Which pressure gives GaCuSeO (P3m1) a mean nearest-neighbour distance of 2.0438 Å, within 0.0030 Å? Calculations with MACE-MPA-0 in MACE will tell us. Before guessing, remember that the setting can only be 0, 2.5, 5, 7.5 and 10 GPa, because those are the runs we are able to do.

Starting with 0 GPa, the result is 2.0606 Å. We are too high at this point. The physics helps here: pressure usually brings the atoms closer together. So we move to 5 GPa, and that gives 2.0308 Å. A straight line through the last two runs hits the target at about 2.8 GPa. The nearest available setting is 2.5 GPa, and there we get 2.0444 Å. Here the result is inside the tolerance, and the search is done after three runs.

To keep track, the table below lists every run in the order we made them.

```json
[
  {"pressure (GPa)": 0, "mean nearest-neighbour distance (Å)": 2.0606},
  {"pressure (GPa)": 5, "mean nearest-neighbour distance (Å)": 2.0308},
  {"pressure (GPa)": 2.5, "mean nearest-neighbour distance (Å)": 2.0444}
]
```